For YN (rock salt), the task is to locate the pressure that gives a width of the top valence band of 2.29 eV, with a tolerance of 0.01 eV. The runs are done with PBE in the unnamed code. The calculations can only be run at the following settings: -2, -1, 0, 0.9, 2.1, 4.5 and 15 GPa.

The first run, at 0 GPa, gives 2.22 eV. The result is too low, but from one point we cannot yet see the direction. A second run at 0.9 GPa gives 2.24 eV.

The linear estimate from the last two runs is about 3.15 GPa. The nearest available setting is 2.1 GPa, and there the value is 2.25 eV. From a straight line through the two latest points, the target should lie near 6.90 GPa. The closest setting available, 4.5 GPa, yields 2.29 eV. With this value inside the tolerance, the search is complete after four runs.